## Progress on finding the pressure that gives SrCaTi2O6 (I-42m) the wanted mean nearest-neighbour distance

For SrCaTi2O6 (I-42m) we set out to find the pressure at which its mean nearest-neighbour distance reaches 2.034 Å, within 0.001 Å, by calculation with LDA in VASP. Our runs are restricted to 0, 2, 4 and 6 GPa, which means any answer must come from among these points.

A first run at 4 GPa yielded 2.027 Å.
The value obtained so far was too low, and since pressure usually brings the atoms closer together, the search moved to 0 GPa, which gave 2.040 Å.
Drawing a straight line through the two most recent results puts the target near 1.8 GPa. We therefore chose 2 GPa, which is as close as the settings allow, and found 2.033 Å.
This lies within the tolerance, so the search ended here after three runs.